A target band gap among crystals of 5 elements

The task was to identify, among 14 crystals of 5 elements, a crystal with a band gap of 2.164 eV ± 0.090 eV. I calculated candidates one by one using PBE in GPAW.

I start from the formation energy of the candidates, which earlier calculations have already determined. The values are listed below.

| candidate | formation energy (eV/atom) |
|---|---|
| Zn3GeTeSe2S (Pm) | -0.47 |
| ScAlGaInS6 (R3) | -0.97 |
| Sr2Pb2Bi2AsCl3 (Cm) | -1.08 |
| NaScAg2AsP (P321) | -0.54 |
| CsRbCdSnI6 (P2/m) | -1.06 |
| BaZrSnPbO6 (P4mm) | -2.32 |
| CsRbSnBr4Cl2 (I-4m2) | -1.41 |
| TaVMo8Si3Ge3 (C2) | -0.30 |
| ZnCdSiGeO6 (R3) | -1.72 |
| Cu2AgAuPd2Sn2 (Pm) | -0.18 |
| Ba3Sr3Pb2SO (I-42m) | -1.21 |
| ZnCd2HgSe3S (Pm) | -0.55 |
| Pd2Pt2Te2SeS (P3m1) | -0.20 |
| SiGe3C2S2O2 (P1) | -0.33 |

Among crystals of 5 elements, earlier results indicate that a higher formation energy usually comes with a smaller band gap. This tells me which candidate to try.

Starting candidate: NaScAg2AsP, result 0.000 eV.

Since the value falls short of the target, I took BaZrSnPbO6, whose formation energy is lower at -2.32 eV/atom. The result was 2.165 eV.

This is the crystal the search was meant to find, and no further candidates need checking.